The task is to find, among 9 zinc-doped crystals that contain oxygen, a crystal whose substitution energy is 5.851 eV within 0.080 eV. The calculations use PBE in VASP. They are done one candidate at a time. Previous calculations already give one property for each candidate. That property is the change in volume per atom. The table shows it.

| candidate | crystal structure | defect | change in volume (%) |
|---|---|---|---|
| AlAuO2 | P6_3/mmc | Zn-doped, cell of 32 atoms | 1.07 |
| AlNi2SbO6 | R3 | Zn-doped, cell of 40 atoms | 1.13 |
| Ga2CdO4 | spinel | Zn-doped, cell of 28 atoms | 0.59 |
| YAlO3 | R-3c | Zn-doped, cell of 40 atoms | 2.13 |
| Li2ZrO3 | C2/c | Zn-doped, cell of 36 atoms | -0.04 |
| AlIn3O6 | R3 | Zn-doped, cell of 40 atoms | 1.60 |
| ScAlIn2O6 | R3 | Zn-doped, cell of 40 atoms | 1.66 |
| Ca2WMoO8 | I-4 | Zn-doped, cell of 24 atoms | -1.82 |
| Al2Ga2SiO8 | Cm | Zn-doped, cell of 26 atoms | 2.82 |

Among zinc-doped crystals that contain oxygen, a larger change in volume per atom mostly goes with a higher substitution energy. Earlier results show this. It guides which candidate to try next.

The first candidate is Zn-doped YAlO3. Its substitution energy comes out as 6.388 eV.

We are above the target. We pick a crystal with a smaller change in volume per atom. That is Zn-doped AlIn3O6, with 1.60 %, and it gives 5.676 eV.

The linear estimate from the last two results is a change in volume per atom of about 1.73 %. Among the remaining candidates, Zn-doped ScAlIn2O6 is nearest, with 1.66 %. The result is 5.837 eV.

This crystal is the one sought. The search took three runs.